The aim is to find the biaxial strain in the (0001) plane that brings the density of KLiTa2O6 (R3) to 6.70 g/cm³, within 0.02 g/cm³. We answer this with PBEsol in VASP. The available settings are limited to -1.5, -0.75, 0, +0.75 and +1.5 %.

At 0 %, the first calculation yields 6.79 g/cm³.

The current value is too high. Since stretching a crystal usually lowers its density, the next run uses +0.75 % and gives 6.71 g/cm³.

This lies within the tolerance of the target, and the search ends here.